This entry tracks the search for the biaxial strain in the (0001) plane that brings the minimum direct gap of K2SnBiAsS6 (P3) to 1.59 eV, within 0.02 eV, using rSCAN calculations in GPAW. For the structures, we relied on a prior relaxation with r2SCAN. Keep in mind that results exist only at 0, +1, +2 and +3 %.

The search begins at +3 %, with a result of 1.56 eV.

At the end of the range, the first run gave a value that is too low. That leaves settings on one side only. Next is +2 %, which gives 1.64 eV.

Between the neighbouring settings +2 % and +3 % the result passes the target of 1.59 eV, but both miss it by more than the tolerance. So no setting fits. The closest one is +3 %, with 1.56 eV, and a straight line between the two results crosses the target at about +2.6 %.